Calculations with PBEsol in the unnamed code seek the shear strain between [1-100] and [0001] at which the c-axis lattice thermal conductivity at 300 K of CdSe (wurtzite) equals 7.53 W/(m K), within 0.04 W/(m K). The possible settings are 0, +1.12, +2.25 and +3.38 %. Values between them were not calculated.

The first run, at +1.12 %, gives 7.61 W/(m K). This is too high. One run does not show which way to go. A second run is made at 0 %. It gives 8.30 W/(m K). The target lies in the other direction. The next run is made at +3.38 %. It gives 7.35 W/(m K). A linear estimate from the last two runs puts the target near +2.7 %. The closest setting is +2.25 %, which gives 7.50 W/(m K). The value is within the tolerance of the target, so the search stopped.

The following table summarizes the runs. Their order is the order in which they were made.

\begin{tabular}{lr}
\hline
strain (\%) & c-axis lattice thermal conductivity at 300 K (W/(m K)) \\
\hline
1.12 & 7.61 \\
0 & 8.30 \\
3.38 & 7.35 \\
2.25 & 7.50 \\
\hline
\end{tabular}